**Screening crystals of space group Cm by effective electron mass**

This exercise looks for an effective electron mass of 0.254 mₑ, within 0.004 mₑ, among 8 crystals of space group Cm. Candidates are run one after the other with revPBE+D3(BJ) in CP2K. These calculations start from structures relaxed with PBE.

For each candidate the band gap is already known from previous calculations, as shown below.

| candidate | band gap (eV) |
|---|---|
| AlGaIn3N5 | 0.4 |
| MgZnCd2Te4 | 1.1 |
| AlGa2InO6 | 2.1 |
| AlGaIn3P5 | 1.0 |
| Zn3Cd2Se2S3 | 1.2 |
| Zn2Cd3Se2S3 | 1.0 |
| AlGa5N6 | 2.1 |
| Zn4CdSe2S3 | 1.4 |

Earlier results for crystals of space group Cm show that those with a larger band gap mostly have a larger effective electron mass. This guides the choice of the next candidate.

1. Starting with Zn2Cd3Se2S3, we get 0.111 mₑ.
2. This is too low, so the next candidate has a larger band gap: AlGa2InO6, with 2.1 eV. It gives 0.255 mₑ.

This is the crystal the search was looking for.